## Screening of films that contain zinc for a given ionisation energy

Among 11 films that contain zinc, a crystal with an ionisation energy of 5.55 eV, within 0.04 eV, is sought. Candidates are calculated one after another with PBE, using Quantum ESPRESSO 7.5.

The band gap of each candidate is known from earlier calculations and is listed below.

\begin{tabular}{lrrr}
\hline
candidate & crystal structure & film & band gap (eV) \\
\hline
ZnCdSe2(11-20) & P3m1 & 10.5 Å & 1.510 \\
MgZn3Cd2O6(10-10) & – & 10 Å, Cd at the surface & 1.127 \\
ZnCd2Se2S(010) & Cm & 6.3 Å & 1.652 \\
MgZn4Te5(11-20) & R3m & 8.8 Å & 1.840 \\
MgZn4CdO6(010) & Cm & 15.1 Å & 1.167 \\
Zn2CdO3(110) & – & 10 Å, Cd at the surface & 0.384 \\
ZnBeO2(110) & I-42d & 9.1 Å & 2.661 \\
MgZn2CdS4(11-20) & P3m1 & 6.0 Å & 2.492 \\
Ba3ZnP2S(110) & P4/mmm & 13.2 Å & 0.482 \\
Zn4SeS3(010) & Cm & 5.9 Å & 2.282 \\
Zn5Se4S(11-20) & R3m & 8.0 Å & 1.937 \\
\hline
\end{tabular}

The choice of the next candidate is guided by earlier results for films that contain zinc, in which a larger band gap is mostly accompanied by a higher ionisation energy.

For Zn4SeS3(010), the first candidate, the result is 5.94 eV. To bring the result down, a candidate with a smaller band gap is needed. The next calculation is for MgZn4Te5(11-20), with a band gap of 1.840 eV, and gives 5.36 eV. A straight line through the last two results puts the target at a band gap of about 1.985 eV. Of the remaining candidates, Zn5Se4S(11-20) comes closest (1.937 eV), and it gives 5.79 eV. After three runs, the search ends without a crystal at the target of 5.55 eV. The results obtained and the search rule place the expected band gap between 1.840 eV and 1.937 eV, but no candidate that remains untested lies in that range. The nearest value was recorded for MgZn4Te5(11-20), at 5.36 eV.